### Films that contain cadmium with a desired electron affinity

This search identifies, among 12 films that contain cadmium, a crystal whose electron affinity equals 3.347 eV within 0.060 eV, calculating one candidate at a time (PBEsol, the unnamed code).

The band gap of each candidate is known from earlier calculations, as listed below.

```
candidate          crystal structure    film  band gap (eV)
Cd5Te3Se2(100)                 I-4m2   6.7 Å            1.2
Zn2CdSe2S(11-20)                P3m1   8.1 Å            1.8
Cd4HgTe4Se(100)                 Imm2   4.5 Å            1.8
ZnCdSe2(11-20)                   R3m   4.1 Å            2.1
Mg3Zn2CdO6(10-10)               P31m   5.0 Å            2.1
Cd4TeS3(11-20)                  R-3m   7.8 Å            0.2
Zn2CdHgS4(11-20)                P3m1   5.9 Å            2.0
CdHg2Se2S(100)                Cmc2_1  19.2 Å            0.4
Mg2CdHgTe4(11-20)               P3m1   4.6 Å            2.3
CdTe(11-20)                 wurtzite  11.5 Å            1.5
ZnCdO2(11-20)                   P3m1   8.4 Å            0.8
Be3CdSeS3(11-20)                 R3m   5.4 Å            1.7
```

Among films that contain cadmium, a larger band gap has mostly gone with a smaller electron affinity in earlier results, and this guides the search.

Cd4TeS3(11-20) is tried first, with an electron affinity of 4.812 eV. This is too high, so a crystal with a larger band gap follows: Zn2CdHgS4(11-20) (2.0 eV), giving 4.021 eV. To lower the result, the next candidate has a larger band gap: Mg2CdHgTe4(11-20) at 2.3 eV, yielding 3.327 eV. After three runs, Mg2CdHgTe4(11-20) gives 3.327 eV and meets the target.